Among 9 crystals of space group P-3m1, one with a refractive index of 2.68, within 0.04, is sought. Each candidate gets its own PBEsol calculation in VASP. Earlier calculations give the minimum direct gap of every candidate:

\begin{tabular}{lr}
\hline
candidate & minimum direct gap (eV) \\
\hline
Zr2CN4 & 2.235 \\
Al2InN3 & 2.913 \\
Lu2InN3 & 1.907 \\
CaMg2As2 & 1.584 \\
K2BaS2 & 2.814 \\
LiGaS2 & 2.022 \\
LuF3 & 6.679 \\
SrCa2Se3 & 2.731 \\
Hf2SN2 & 1.873 \\
\hline
\end{tabular}

Among crystals of space group P-3m1, a larger minimum direct gap has mostly gone with a lower refractive index in earlier results, so that guides which candidate to try.

The search begins with Lu2InN3, whose refractive index is 3.07.

The value lies above the target. A larger minimum direct gap is called for, and K2BaS2, at 2.814 eV, gives 1.97.

A linear estimate from the last two results points to a minimum direct gap near 2.229 eV. The closest remaining candidate is Zr2CN4, at 2.235 eV, which gives 2.66.

That matches the target of 2.68 within the tolerance. Search done after three runs.